Finding the biaxial strain in the (001) plane at which LiHO (P4/nmm) has the desired volume per atom

The aim is to find the biaxial strain in the (001) plane at which the volume per atom of LiHO (P4/nmm) comes to 8.19 Å³, within 0.02 Å³. Calculations with PET-OMat-S+D3(BJ) in UPET are used for this. Only the settings -2, -1, 0, +1 and +2 % are available for runs.

The first run, at 0 %, gives 8.39 Å³.

The value obtained is too high. Physically, stretching a crystal usually gives it more volume. The search accordingly proceeds to -2 %, with a result of 8.18 Å³.

This value meets the tolerance, and no further runs are needed.

By interpolation between the runs, the exact value of 8.19 Å³ corresponds to about -1.90 %.